Which of 11 crystals that contain lead has a maximum zone-centre phonon frequency without LO shift of 317.3 cm⁻¹, within 20.0 cm⁻¹? We calculate the maximum zone-centre phonon frequency without LO shift for one candidate at a time. Each run uses LDA in SIESTA. For each candidate, the volume per atom is already known from previous calculations. The table collects them.

\begin{tabular}{lr}
\hline
candidate & volume per atom (Å³) \\
\hline
SnPbP2 (R3m) & 29.8 \\
Sr2SnPbO6 (I4/m) & 13.8 \\
BaPbO3 (R3m) & 15.7 \\
Li2CdPb (Heusler) & 18.2 \\
CdPbTe2 (R-3m) & 29.5 \\
Pb3SbN (Pm-3m) & 25.3 \\
MgPbTeSe (R3m) & 26.6 \\
CdSnPb (Fmmm) & 26.0 \\
Pb2SeS (Amm2) & 25.8 \\
GePbC2 (P-6m2) & 17.4 \\
BaPb2P2 (P-3m1) & 28.9 \\
\hline
\end{tabular}

The choice is guided by earlier results for crystals that contain lead. In those, the volume per atom and the maximum zone-centre phonon frequency without LO shift mostly move in opposite directions. A larger volume per atom therefore points to a lower maximum zone-centre phonon frequency without LO shift.

We begin with BaPb2P2, which gives 218.4 cm⁻¹. Too low. We move to a smaller volume per atom and choose MgPbTeSe (26.6 Å³). The result is 212.2 cm⁻¹. Here the rule of thumb does not hold. The result for MgPbTeSe went the wrong way. The volume per atom is not the only thing that counts. We try further candidates. We are below the target. Next is Pb3SbN, with a smaller volume per atom of 25.3 Å³. Its result is 83.2 cm⁻¹. Pb3SbN did not behave as the rule of thumb predicts. Its result moved away from the target. The volume per atom is only a rough guide. We go on. We are below the target. Next is Li2CdPb, with a smaller volume per atom of 18.2 Å³. Its result is 320.0 cm⁻¹. This is the crystal we were looking for. The search stops here.